# Adjusting strain along [0001] under uniaxial stress to reach a target transverse strain in In2AsP (R3m)

For In2AsP (R3m), the strain along [0001] under uniaxial stress is varied until the transverse strain comes to −0.22 % within 0.02 %, with each run calculated by PET-OMAD-S in UPET. Runs are possible only at the following settings: -1, -0.5, +0.5 and +1 %.

Starting at −0.5 %, the calculation gives 0.12 %. Our value at this stage is too high, and a crystal that is stretched in one direction usually shrinks across it. The next setting is therefore +1 %, with a result of −0.22 %. After two runs, +1 % gives −0.22 %, which is close enough to −0.22 %.